# Sifting through crystals of three elements in pursuit of a given volume per atom

Here the search runs over 9 crystals of three elements: the aim is a volume per atom of 14.20 Å³, within 0.20 Å³, and each candidate is calculated on its own with PET-OMat-S in UPET. What we do know beforehand is the mean atomic mass of every candidate, as follows.

| candidate | structure | mean atomic mass (u) |
|---|---|---|
| HfTi3O8 | Cmmm | 38 |
| FeNiSi4 | P4/mmm | 38 |
| InNi2Cu | Amm2 | 74 |
| V2Co3Cu3 | C2/m | 59 |
| TiVGe2 | Pmm2 | 61 |
| Mg3Te2S | P-3m1 | 60 |
| ZrHf3Mn8 | P3m1 | 89 |
| VMoC | P2/m | 53 |
| AlCuO2 | P6_3/mmc | 31 |

Looking at earlier results for crystals of three elements, a higher mean atomic mass generally comes with a larger volume per atom. This trend, limited to crystals of three elements, shapes the search.

We start with V2Co3Cu3, which gives 11.53 Å³. That is too low, so the next candidate should have a higher mean atomic mass: InNi2Cu, with 74 u. It gives 13.34 Å³. Too low, so we turn to a higher mean atomic mass, choosing ZrHf3Mn8 (89 u), which gives 14.10 Å³. With that result, the search has found its crystal, after three runs.